This search determines the strain along [010] under uniaxial stress that brings the transverse strain of Mg4HfSiO8 (C2/m) to 0.275 % (tolerance 0.060 %). Each run is a PET-OMAD-S calculation in UPET 0.3.1. Runs are available only at -2, -1, +1 and +2 %.

At -2 %, the starting point, the result is 0.595 %. The last result is too high. Given that a crystal that is stretched in one direction usually shrinks across it, the search continues with +1 %. The result there is -0.308 %.

A straight line through the last two runs reaches the target at about -0.9 %. The nearest available setting, -1 %, gives 0.305 %. The result matches the target of 0.275 % within the tolerance, so the search stops after three runs.